This entry records a search for the pressure at which ZnNi2Ge (Heusler) has a volume per atom of 11.82 Å³, to within 0.02 Å³. All runs use PET-OMat-S in UPET 0.3.1. It should be recorded that runs were possible at 0, 1.5, 3 and 6 GPa and at no other settings.

The series began at 0 GPa, with a result of 12.26 Å³. It is known that pressure lowers the volume per atom. As the present value is too high, the search moved to 1.5 GPa, which gave 12.14 Å³. A linear estimate from the last two results places the target near 5.5 GPa. The run at 6 GPa, the closest setting available, gave 11.81 Å³. The target is thus met within the tolerance, and the search concludes.